**Biaxial strain in the (010) plane as a control on the volume per atom of WMo3S8 (Imm2)**

The target is a volume per atom of 18.22 Å³ for WMo3S8 (Imm2), within 0.06 Å³. We calculate with optB88-vdW in CP2K to locate the biaxial strain in the (010) plane that gives it. Runs are available at -2, -1, 0, +1 and +2 % and at no other setting.

The search begins at 0 %, which gives 18.50 Å³.

It is known that stretching a crystal usually gives it more volume. As the present result is too high, the search continues with −2 % and finds 17.93 Å³.

Drawing a straight line through the last two results places the target near −1.0 %. We take −1 %, the nearest setting we can use, and obtain 18.22 Å³.

With this the search reaches 18.22 Å³ within the tolerance and stops.